For WMo3 (Cmmm), we look for the strain along [010] under uniaxial stress that brings the mean nearest-neighbour distance to 2.7107 Å, allowing a tolerance of 0.0030 Å. Each run is an EAM calculation in LAMMPS. Calculations can be run only at the settings -4.5, -3, -1.5 and 0 %.

Our starting point is 0 %. There the result is 2.7327 Å. The result is too high. Physics helps with the next choice here: stretching a crystal usually moves its atoms apart. Following this, we move to −3 %, which gives 2.6875 Å.

A straight line through the last two runs reaches the target at about −1.5 %. The nearest setting available is −1.5 %, which gives 2.7102 Å. Since this falls within the tolerance, the search ends after three runs.